**Search for the biaxial strain in the (010) plane that gives In2SiGeO7 (Cm) a target strain normal to the plane**

At which biaxial strain in the (010) plane does In2SiGeO7 (Cm) have a strain normal to the plane of 1.33 %? A deviation of up to 0.30 % is accepted. The search uses PBE calculations run in VASP 6.6.1. Runs are possible only at the following settings: -2.4, -1.2, +1.2 and +2.4 %.

A first run at +1.2 % gives -1.33 %. The last result was too low. It follows from physics that a crystal that is stretched in a plane usually gets thinner across it. The search accordingly proceeds to -1.2 %. The run gives 1.36 %. This lies within the tolerance. The search ends after two runs. An exact 1.33 % would follow at roughly -1.17 %, by interpolation between runs.